**Which biaxial strain in the (010) plane gives Hf3Se2S4 (Cm) the wanted density**

Problem: at which biaxial strain in the (010) plane does the density of Hf3Se2S4 (Cm) reach 6.90 g/cm³, within 0.01 g/cm³? I answer this with SevenNet-0+D3(BJ) calculations in SevenNet 0.13.0. Only the following settings can be computed: -1, -0.5, 0, +0.5 and +1 %.

The first run, at 0 %, gives 6.84 g/cm³.

-0.5 % is the next setting I try, because the value is too low and stretching a crystal usually lowers its density. It yields 6.89 g/cm³. With this I have met the target of 6.90 g/cm³ after two runs.